Among 10 nitrogen-doped crystals, we looked for a substitution energy of 4.747 eV to within 0.300 eV, calculating one candidate at a time with PBEsol in VASP 6.6.1.

From earlier calculations we had the following values of change in volume per atom for the candidates.

| candidate | crystal structure | defect | change in volume (%) |
|---|---|---|---|
| TaNbO5 | Pmc2_1 | N-doped, cell of 28 atoms | −0.2 |
| Cd4SeS3 | P3m1 | N-doped, cell of 32 atoms | −2.9 |
| HfO2 | P4_2/mnm | N-doped, cell of 24 atoms | 0.8 |
| PtIrO4 | Cmmm | N-doped, cell of 24 atoms | −0.2 |
| SiO2 | P4_2/mnm | N-doped, cell of 24 atoms | 0.9 |
| HfC | rock salt | N-doped, cell of 32 atoms | −0.4 |
| Ca6PtO8 | Fm-3m | N-doped, cell of 60 atoms | 0.5 |
| Zr4Al2CS | P-3m1 | N-doped, cell of 32 atoms | −0.8 |
| TaWO4 | Cmmm | N-doped, cell of 24 atoms | 0.3 |
| Zr2AlC | P6_3/mmc | N-doped, cell of 32 atoms | −0.7 |

Earlier results had shown that, for nitrogen-doped crystals, the change in volume per atom and substitution energy mostly rise together, a larger change in volume per atom going with a higher substitution energy. This informed the choice.

1. For N-doped HfC, the first candidate, the result was −2.411 eV.
2. The value was below the target. We moved to a larger change in volume per atom and took N-doped SiO2 (0.9 %), which gave 4.623 eV.

So this was the crystal in question, found after two runs.